**Li3Sb (P6_3/mmc): finding the right biaxial strain in the (0001) plane for a target band gap**

So for Li3Sb (P6_3/mmc), we're looking for the biaxial strain in the (0001) plane where the band gap comes out at 0.482 eV, within 0.010 eV. The runs are LDA, done in Quantum ESPRESSO 7.5. Runs are possible at 0, +1.2, +2.4 and +3.6 %. That's the full list.

The first run is at 0 %, and it gives 0.348 eV. The first run used the extreme setting. Its value came out too low. That leaves one direction. We try +1.2 % and get 0.420 eV. Put a straight line through those two points. The target sits at roughly +2.2 %. We run +2.4 %, the nearest setting, and get 0.486 eV. That is close enough to 0.482 eV. The search is done after three runs.